Search among films that contain selenium for a crystal with a set ionisation energy

It is to be found which of 13 films that contain selenium reaches an ionisation energy of 5.416 eV to within 0.040 eV. For this, LDA calculations in VASP are run on one candidate at a time. Before the values were calculated, the structures were relaxed with r2SCAN.

Values of band gap from earlier calculations are given below for each candidate.

```
candidate         crystal structure    film  band gap (eV)
Zn3Se2S(100)                 Cmc2_1  17.6 Å            1.7
BeCdHgSe3(11-20)               P3m1   8.1 Å            1.2
ZnCd2Te2Se(010)                Imm2   4.4 Å            1.4
MgCdSe2(11-20)                 R-3m   7.9 Å            0.5
TlAgSe(010)                    Pnma  11.5 Å            0.9
Pb3Se2S(001)                   Immm  12.8 Å            0.9
Zn4TeSe2S(100)                I-42m  14.2 Å            0.7
CuGeAsSe(11-20)                 R3m   7.9 Å            0.3
Cd3Te2Se(010)                  Imm2  20.2 Å            0.7
CdHgTeSe(11-20)                P3m1   9.1 Å            0.9
Zn2CdSe3(11-20)                P3m1   4.1 Å            2.1
Cd5Te4Se(100)                 I-4m2   9.1 Å            1.2
InCuSe2(110)                  I-42d   6.1 Å            0.7
```

In choosing candidates, use is made of earlier results for films that contain selenium, in which a higher ionisation energy was mostly found where the band gap was larger.

A first calculation was made for Pb3Se2S(001), giving 4.938 eV. Since the result was too low, ZnCd2Te2Se(010) was chosen next for its larger band gap of 1.4 eV. A value of 5.454 eV was obtained. Since this crystal meets the target, it is taken as the result of the search, which required two runs.